Finding the pressure that gives Mo4Te5Se3 (Pm) a chosen mean nearest-neighbour distance

For Mo4Te5Se3 (Pm), the task is to locate the pressure that gives a mean nearest-neighbour distance of 2.634 Å, with a tolerance of 0.002 Å. The runs are done with r2SCAN+D3(BJ) in VASP. It is worth keeping in mind that the runs are limited to a fixed set of settings, namely 0, 2, 4 and 8 GPa.

The search begins at 8 GPa, where the value is 2.607 Å.

Our current result is too low. We know from physics that pressure usually brings the atoms closer together. This points to 4 GPa as the next setting, and the calculation gives 2.624 Å.

A linear estimate based on the last two runs places the target at roughly 1.6 GPa. At 2 GPa, the closest setting we can use, the result is 2.633 Å.

Since this lies within the tolerance, no further runs are needed. In total the search took three runs.